For Zr2HfO6 (I4/mmm), the pressure required for a lattice parameter a of 3.5708 Å within 0.0010 Å is located by successive PET-OMAD-S runs in UPET. Calculations are available only at the following settings: 0, 1.5, 3 and 6 GPa.

Starting at 1.5 GPa, the calculation returns 3.5637 Å. The result so far is too low. Given that pressure usually shortens the lattice parameters, 0 GPa is chosen next and yields 3.5706 Å. The target of 3.5708 Å is thus reached within tolerance after two runs.